## Searching crystals that contain nitrogen for a target shear modulus

Using UPET at the PET-OMat-S level, I search 13 crystals that contain nitrogen for a shear modulus of 98 GPa, with a tolerance of 5 GPa, calculating one candidate at a time.

From earlier calculations, I have the following values of formation energy for the candidates.

| candidate | formation energy (eV/atom) |
|---|---|
| Zr3HfN4 (R-3m) | -1.8195 |
| Hf3Nb5N8 (Pmm2) | -1.3372 |
| CaHfN2 (P4/nmm) | -1.4859 |
| In5AsP3N (P1) | -0.1107 |
| ZnGa6SiN8 (P-42m) | -0.5483 |
| HfMo2CN2 (P3m1) | -0.5561 |
| TiNb2N3 (C2/m) | -1.2217 |
| TiTa2Nb2WN6 (P-6) | -1.0483 |
| Zr2HfN3 (I4/mmm) | -1.8182 |
| HfTi2AlN (Cmcm) | -1.0167 |
| Hf3TiN4 (Pm-3m) | -1.7908 |
| ZrHfTiAlN (Pmma) | -0.9926 |
| YScAlN3 (P3m1) | -1.5172 |

For crystals that contain nitrogen, earlier results indicate that the shear modulus is mostly lower where the formation energy is higher. This guides my choice.

ZrHfTiAlN is calculated first and gives 85 GPa. With the result below the target, I move to TiNb2N3, whose formation energy of -1.2217 eV/atom is lower. The calculation gives 125 GPa. Following a straight line through the last two results, the target should lie near a formation energy of -1.0671 eV/atom. The closest remaining candidate, TiTa2Nb2WN6 at -1.0483 eV/atom, gives 156 GPa. Contrary to the rule of thumb, TiTa2Nb2WN6 lies further from the target, which shows that the formation energy alone does not decide the outcome. With the result above the target, I move to HfTi2AlN, whose formation energy of -1.0167 eV/atom is higher. The calculation gives 95 GPa. The value agrees with 98 GPa within the tolerance, so this crystal is the answer to the search.